We want to find the pressure at which ZnSe (zinc blende) has a mean nearest-neighbour distance of 2.3962 Å, give or take 0.0020 Å. To get there, we run LDA in GPAW. We can only run it at 0, 1, 2 and 4 GPa, so those are the settings to pick from.

First try: 0 GPa, which gives 2.4057 Å. The value so far is too high, and we know that pressure usually brings the atoms closer together. That points us to 1 GPa, which gives 2.3954 Å. That lands inside the tolerance around the target of 2.3962 Å, so we stop. Interpolated between the runs, the setting for exactly 2.3962 Å would be around 0.92 GPa.